Calculations with r2SCAN in VASP were run to find the pressure that brings the density of MnPt3 (Cu3Au type) to 17.99 g/cm³, within 0.04 g/cm³. At present, runs can be set up at 0, 3, 6 and 12 GPa only.

The first run, at 0 GPa, gives 17.77 g/cm³.

Because pressure raises the density, a value that is too low calls for a move toward 6 GPa. The run there gives 18.20 g/cm³.

The last two runs, joined by a straight line, point to about 3.1 GPa. Taking the nearest setting, 3 GPa, gives 17.99 g/cm³.

With this, the search is complete after three runs.

Below, the runs appear in the sequence in which they were carried out.

| pressure (GPa) | density (g/cm³) |
|---|---|
| 0 | 17.77 |
| 6 | 18.20 |
| 3 | 17.99 |